Which pressure gives ZrSe2 (CdI2 type) a density of 7.91 g/cm³? A deviation of up to 0.10 g/cm³ is accepted. The density is calculated with PBE+D3(BJ) in the unnamed plane-wave code. Only -1, 0, 0.9, 2.1, 4.5, 15, 22.5 and 30 GPa are open to calculation.

We start at 0 GPa and get 5.68 g/cm³.

So far the result is too low. We know that pressure raises the density. That points to 2.1 GPa, which gives 5.98 g/cm³.

A linear estimate from the last two points gives about 15.61 GPa. We run the closest available setting, 15 GPa, and get 7.08 g/cm³.

A straight line through the last two runs reaches the target near 24.73 GPa. The nearest available setting is 22.5 GPa, which gives 7.56 g/cm³.

A straight line through the last two results points to 27.97 GPa. The nearest setting we can use is 30 GPa. It gives 7.97 g/cm³.

This meets the target, 7.91 g/cm³, within the tolerance. The search took five runs.